Of 10 films that contain cobalt, the one whose maximum atomic spin moment equals 2.920 μB to within 0.100 μB is to be identified. Calculations are done singly, with PBEsol using SIESTA 5.4.2. For each candidate, the mean nearest-neighbour distance is available from earlier work and is summarised here.

```
candidate      crystal structure                     film  mean nearest-neighbour distance (Å)
CoCu2(001)                I4/mmm                   16.5 Å                               2.4541
HfGaCo2(110)                   –   9 Å, Ga at the surface                               2.5411
FeCoNiO3(001)                  –  13 Å, Co at the surface                               2.0615
Co2Pd3(111)                    –  11 Å, Co at the surface                               2.5635
FeCoNi(11-20)               P3m1                    3.7 Å                               2.3221
Fe2Co(100)                  Fmmm                    7.0 Å                               2.3613
Mn2CoO3(110)                   –   9 Å, Co at the surface                               2.0279
HfFeCo2(110)                   –   9 Å, Fe at the surface                               2.4417
Mn2CoAu(110)              P4/mmm                    6.3 Å                               2.5105
AlCoCu(110)         half-Heusler                    9.7 Å                               2.3416
```

For films that contain cobalt, previous results indicate that the maximum atomic spin moment is mostly smaller when the mean nearest-neighbour distance is larger. This is used to order the candidates. Starting with AlCoCu(110), the result was 1.023 μB. The result falls short of the target. The next candidate is therefore FeCoNiO3(001), whose mean nearest-neighbour distance is smaller at 2.0615 Å. Its result was 3.720 μB. As the value is too high, the search moved to a larger mean nearest-neighbour distance, choosing FeCoNi(11-20) (2.3221 Å). The calculation gave 2.961 μB. This identifies the crystal in question, and no further candidates were examined.